The question for MgTe (wurtzite) is at which strain along [0001] under uniaxial stress its minimum direct gap reaches 4.36 eV, within 0.01 eV. We answer it with GLLB-SC calculations in GPAW. Before these calculations, the structures had already been relaxed with PBE. Only the settings 0, +0.8, +1.6 and +2.4 % are available for runs.

Our first calculation was done at +2.4 %. It gives 4.26 eV. The first run already used the setting at the end of the range, and its value came out too low. Only settings on one side remain, so the next run used +0.8 %, which gave 4.38 eV.

We now know the target falls between +0.8 % and +2.4 %. The run at +1.6 %, inside that range, gives 4.32 eV. The search ends without a match. The target, 4.36 eV, falls between the results for the neighbouring settings +0.8 % and +1.6 %, and both lie outside the tolerance. We report +0.8 %, with 4.38 eV, as the closest. A linear interpolation suggests the target would be reached at about +1.07 %.